The task is to find which of 11 crystals that contain boron comes to a density of 6.07 g/cm³, allowing 0.20 g/cm³. The candidates are calculated with PBE in VASP, one at a time.

The mean atomic mass of each candidate is already known and is listed in the table below.

```
candidate  structure  mean atomic mass (u)
SiB2            Pmmn                    17
BBr2          I4/mmm                    57
Al4B3Sb           Pm                    33
Li3BH6          Immm                     4
B3O           I4/mmm                    12
Al3B2Sb         Amm2                    37
PrOs4B        P4/mmm                   152
Ru4B          P6/mmm                    83
Al3BSb2         Imm2                    56
Nb3B           Im-3m                    72
Sc3AuB      P6_3/mmc                    69
```

Among crystals that contain boron, a higher mean atomic mass has mostly been found together with a higher density in earlier results, so this helped decide which candidate to try next.

Starting with Ru4B, the density comes out as 7.84 g/cm³. Since the result is above the target, a crystal with a lower mean atomic mass is chosen next. This is BBr2, whose mean atomic mass is 57 u, and it gives 3.71 g/cm³. The last two results give a straight line. The target lies at a mean atomic mass of about 72 u. Of the candidates left, Nb3B is closest (72 u). It gives 7.13 g/cm³. A straight line through the two latest results points to a mean atomic mass near 67 u. The remaining candidate closest to this is Sc3AuB (69 u). The calculation yields 6.12 g/cm³. This is within the tolerance of the target, so this crystal is the one that was looked for.